We want to find, among 15 crystals of space group R-3m that contain hafnium, one with a mean nearest-neighbour distance of 3.128 Å, give or take 0.020 Å. Candidates are calculated one after another with PET-OMAD-S in UPET 0.3.1. The mean atomic mass of all candidates is already available, as shown in the following table.

| candidate | mean atomic mass (u) |
|---|---|
| Hf3Sn3N8 | 72 |
| ZrHfS4 | 66 |
| Hf3Ti4N7 | 59 |
| Hf4VC5 | 82 |
| Hf2Nb3N5 | 71 |
| Zr4HfO10 | 47 |
| LuHf2B6 | 66 |
| Hf3Ge3N8 | 62 |
| ZrHf | 135 |
| Hf3Nb2C5 | 78 |
| Zr3Hf2N5 | 70 |
| Hf3Nb2N5 | 79 |
| Hf4TaC2N3 | 96 |
| Hf4NbN5 | 88 |
| Hf3Si3N8 | 52 |

In earlier work on crystals of space group R-3m that contain hafnium, the mean nearest-neighbour distance has generally been larger where the mean atomic mass is higher, so we pick candidates with that in mind.

The search begins with ZrHfS4, giving 2.541 Å.

The value falls short of the target, which points to a higher mean atomic mass. The next candidate is Hf4TaC2N3, with 96 u, giving 2.243 Å.

Against the rule of thumb, Hf4TaC2N3 ends up further from the target. The mean atomic mass is therefore only part of the picture, and the search continues. Since the value is too low, a crystal with a higher mean atomic mass comes next. That is ZrHf, at 135 u, and it yields 3.138 Å.

This crystal is the one sought, which ends the search after three runs.